For Ta2Nb3As5 (C2/m), which pressure gives a lattice parameter a of 12.5234 Å within 0.0070 Å? Calculations with PBEsol in the unnamed code decide. Given: calculations can be carried out at 0, 3, 6 and 9 GPa and at no intermediate or further setting.

First result, at 0 GPa, is 12.6204 Å. Result so far: too high. Known relation: pressure usually shortens the lattice parameters. Next setting accordingly: 6 GPa. Value: 12.5268 Å. This is within the tolerance, and the search ends.